Finding the biaxial strain in the (010) plane at which GaSiGeO6 (P2) reaches a target volume per atom

We want a volume per atom of 15.98 Å³ for GaSiGeO6 (P2), within 0.01 Å³. The setting to change is the biaxial strain in the (010) plane. All runs are LDA calculations in VASP. Only a fixed set of settings can be used. These are -1.5, -0.75, 0, +0.75 and +1.5 %.

Our first calculation is at 0 %. It yields 16.05 Å³.

So far the result is too high. Because stretching a crystal usually gives it more volume, the next setting is -1.5 %. It gives 15.91 Å³.

Fit a straight line to the last two points. It predicts the target at about -0.75 %. So we try -0.75 %, which gives 15.98 Å³.

The value matches 15.98 Å³ within the tolerance, and no further run is needed.